At which pressure does the density of GaGeBiS4 (I-4m2) reach 5.326 g/cm³, within 0.008 g/cm³? Calculations with PBEsol in CP2K answer this. Calculations are available only at the following settings: 0, 0.5, 1 and 1.5 GPa.

The search begins at 0 GPa, where the result is 5.210 g/cm³. The value so far is too low. Since pressure raises the density, the next setting should lie on the side this indicates, so we try 1 GPa. It gives 5.302 g/cm³. Since the last step helped but did not go far enough, the next run is at 1.5 GPa. It gives 5.344 g/cm³. The target of 5.326 g/cm³ lies between the results for 1 GPa and 1.5 GPa, which are neighbouring settings, but neither result is within the tolerance. The closer of the two is 1.5 GPa, at 5.344 g/cm³. A straight line between the two results reaches the target at about 1.29 GPa.